Using PBEsol in the unnamed code, we go through 12 point defects in crystals that contain aluminium one by one, looking for a substitution energy of 3.5 eV within 0.2 eV. Below is the change in volume per atom of each candidate, as found in earlier calculations.

```
candidate	crystal structure	defect	change in volume (%)
AlCo2Si2	P-3m1	Cd-doped, cell of 45 atoms	1.4
NbAl3	I4/mmm	Hg-doped, cell of 36 atoms	0.9
TiAl6W	P4/mmm	V-doped, cell of 32 atoms	-0.2
Al2O3	R-3c	Cl-doped, cell of 40 atoms	5.6
TaNbAl2N4O2	P1	Si-doped, cell of 30 atoms	3.6
ZnAl2O4	spinel	As-doped, cell of 56 atoms	1.7
AlPt	P2_13	Ir-doped, cell of 32 atoms	-0.2
AlGa3In2N6	P3m1	C-doped, cell of 48 atoms	0.4
ThAl2	cubic Laves	Zn-doped, cell of 24 atoms	-0.4
AlGaO3	Cm	Cd-doped, cell of 30 atoms	3.2
Ba3Al3Ga2	P6_3/mmc	Cu-doped, cell of 32 atoms	-0.4
Al2In5P7	R3m	Si-doped, cell of 42 atoms	-0.2
```

In earlier results for point defects in crystals that contain aluminium, the ones whose change in volume per atom is larger mostly have a substitution energy that is higher, so the change in volume per atom is a useful guide here.

1. The first candidate is V-doped TiAl6W, and its substitution energy comes out as −0.7 eV.
2. Too low a value calls for a larger change in volume per atom. The candidate Cd-doped AlGaO3, with 3.2 %, is calculated next and gives 4.9 eV.
3. From a straight line through the last two results, the target lies at a change in volume per atom of about 2.4 %. The best match left is As-doped ZnAl2O4, with 1.7 %, and it gives 6.5 eV.
4. The result for As-doped ZnAl2O4 moved away from the target, against the rule of thumb, so the change in volume per atom is clearly not all that counts. We carry on with the search. Being too high, this points towards a smaller change in volume per atom. The candidate C-doped AlGa3In2N6, with a change in volume per atom of 0.4 %, gives 3.4 eV.

This is the crystal we were looking for, so the search stops here.